**Control of the density of ZrMoC2 (P4/mmm) through the strain along [001] under uniaxial stress**

Calculations with VASP at the PBEsol level were used to find the strain along [001] under uniaxial stress for which the density of ZrMoC2 (P4/mmm) lies within 0.01 g/cm³ of 7.64 g/cm³. I could run the calculations only at the following settings: 0, +0.75, +1.5 and +2.25 %.

A first run at 0 % resulted in 7.76 g/cm³. It is known that stretching a crystal usually lowers its density. Because the current value was too high, this pointed to +1.5 % as the next setting, and the run there gave 7.68 g/cm³. A straight line through the last two runs reaches the target at about +2.25 %. The nearest available setting is +2.25 %, and it gave 7.64 g/cm³. This is within the tolerance, so the search ended there after three runs.